Which of 14 single layers that contain sulfur has an in-plane Young's modulus of 80.7 N/m, within 2.0 N/m? We calculated the in-plane Young's modulus with PET-OMat-S+D3(BJ) in UPET 0.3.1, one candidate at a time. We list below the mean nearest-neighbour distance of each candidate. The values come from earlier calculations.

```
candidate   mean nearest-neighbour distance (Å)
WMoS4                                    2.4043
In2SeS                                   2.6014
Al2SeS                                   2.3872
In6TeSe3S2                               2.6320
HfSeS                                    2.5852
Al6TeSe3S2                               2.4214
PtSeS                                    2.4429
Y2S3                                     2.6705
SnSeS                                    2.6296
Ga6TeSe3S2                               2.4440
GaS                                      2.3453
WSeS                                     2.4552
GeSeS                                    2.4780
Ga2SeS                                   2.4124
```

For single layers that contain sulfur, earlier results show that the in-plane Young's modulus is mostly lower where the mean nearest-neighbour distance is larger. The search made use of this.

For PtSeS, the first candidate, the in-plane Young's modulus is 60.4 N/m. To raise the result, we chose GaS, whose mean nearest-neighbour distance is smaller (2.3453 Å). This gives 79.5 N/m. Its value matches 80.7 N/m within the tolerance, so this crystal is the one we looked for.